## Fermi velocity of W (bcc) as a function of pressure

At what pressure does the Fermi velocity of W (bcc) come to 8.33 ×10⁵ m/s, within 0.02 ×10⁵ m/s? Calculations with PBE in ABINIT 10.8.3 answer this. The computed data cover only the settings 0, 5, 10 and 20 GPa.

The search starts at 0 GPa, with 7.86 ×10⁵ m/s. Since the result at the extreme setting was already too low, the search continues on the one remaining side with 5 GPa, which gives 7.99 ×10⁵ m/s. A straight line through the last two runs reaches the target at about 18.1 GPa, and the nearest available setting, 20 GPa, gives 8.33 ×10⁵ m/s. As this lies within the tolerance, no further runs are needed. The search took three runs.